The aim is to find which of 11 films with (11-20) faces has an electron affinity of 3.05 eV to within 0.09 eV. Candidates are taken one at a time and calculated with MS2 in VASP. All structures used here were first relaxed with PBE. From earlier calculations, the band gap of each candidate is already known. The values are listed below.

```
candidate        crystal structure    film  band gap (eV)
AlGa2As3(11-20)               P3m1   8.1 Å           1.30
NaAuTe(11-20)             P6_3/mmc   4.7 Å           0.70
GeTe(11-20)                    R3m   8.5 Å           0.70
TiSiC2(11-20)                 P3m1   9.7 Å           1.14
Mg4SiGe(11-20)                R-3m   9.0 Å           0.77
Al5As4P(11-20)                 R3m   4.0 Å           2.36
Cd2TeSe(11-20)                P3m1   4.5 Å           2.38
AlBiO3(11-20)                  R3c  10.8 Å           2.42
InN(11-20)                wurtzite   7.1 Å           0.57
Na2BrCl(11-20)                R-3m  10.4 Å           4.41
YScO3(11-20)                  P3m1   7.1 Å           3.12
```

In films with (11-20) faces, as earlier results show, the electron affinity mostly decreases as the band gap becomes larger. This served as our guide in the search.

1. For Mg4SiGe(11-20), the first candidate, the calculated electron affinity is 3.17 eV.
2. To bring the value down, we take TiSiC2(11-20), which has a larger band gap (1.14 eV). This gives 3.14 eV.

This crystal therefore meets the requirement, which completes the search after two runs.